### Finding the strain along [010] under uniaxial stress that gives Ta2O5 (Cmmm) a chosen band gap

I tried to determine the strain along [010] under uniaxial stress at which Ta2O5 (Cmmm) reaches a band gap of 2.130 eV, allowing a deviation of 0.007 eV. All runs were done with PBE in VASP. Runs were possible only at -2, -1, 0, +1 and +2 %, so I had to choose from these values.

I began with a run at 0 %, which gave 2.162 eV. Since the result was too high and a single run did not show the direction, I ran a second calculation at -2 %, which gave 2.094 eV. Using the last two runs for a linear estimate, I expected the target at roughly -0.9 %. At -1 %, the closest setting I had, the result was 2.128 eV. The result is within the tolerance, which ended the search after three runs.